This run series determines the biaxial strain in the (010) plane at which the strain normal to the plane of AlGa2InO6 (Cm) reaches 1.0 %, within 0.1 %. Each run is a SevenNet-l3i5 calculation in SevenNet 0.13.0. The available settings are limited to -1.5, -0.75, +0.75 and +1.5 %.

The search starts at +0.75 %. The result is −0.4 %. The current value is too low. It is known that a crystal that is stretched in a plane usually gets thinner across it. The search therefore moves to −1.5 %, which gives 1.0 %. The target of 1.0 % is reached within the tolerance. The search stops after two runs.